Among 14 crystals that contain oxygen, the search is for a crystal with a minimum direct gap of 4.9 eV, within 0.2 eV, and the candidates are taken one by one and calculated with PBE+rVV10L using VASP 6.6.1. Structural relaxation had been performed earlier with PBE+D3(BJ), and the resulting crystal structures were used as they were. The search can draw on the mean atomic mass, known for every candidate and set out in the table below.

| candidate | structure | mean atomic mass (u) |
|---|---|---|
| LiBiO2 | P-6m2 | 62 |
| LaBiS2O | P4/nmm | 86 |
| MgH2O2 | P-3m1 | 12 |
| SnO2 | CdI2 type | 50 |
| LiAsO2 | P3m1 | 28 |
| ZnSnO2 | Pm | 54 |
| MgSnO2 | Pm | 44 |
| LiPO2 | P3m1 | 17 |
| Ta2O5 | P2_1/m | 63 |
| NaBH4O4 | P2_1/c | 10 |
| CdSnO2 | Pm | 66 |
| AsPO4 | Pnma | 28 |
| MgSnO2 | P2_1/m | 44 |
| HfTi2GeO8 | Pmm2 | 40 |

Previous results for crystals that contain oxygen suggest an opposing trend: where the mean atomic mass is higher, the minimum direct gap is mostly smaller, and the search draws on this.

Starting with ZnSnO2, the calculation gives a minimum direct gap of 1.2 eV.

The result lies below the target, so the next candidate should have a lower mean atomic mass. This is NaBH4O4, whose mean atomic mass is 10 u, and it yields 5.0 eV.

It follows that this is the crystal being looked for, found after two runs.